The volume per atom of SiGe (R-3m) is to be brought to 22.867 Å³, within 0.070 Å³, by choosing the biaxial strain in the (0001) plane. PBE calculations in GPAW are used. Runs can be made at -2, -1, 0, +1 and +2 % only.

The search starts at 0 %. This gives 22.095 Å³. So far the value was too low. The search moved to +1 % because stretching a crystal usually gives it more volume. This run gave 22.458 Å³. By a linear estimate, the target lies at about +2.1 %. The run is made at +2 %, the nearest possible setting. It yields 22.826 Å³. The result lies within the tolerance. No further runs were needed.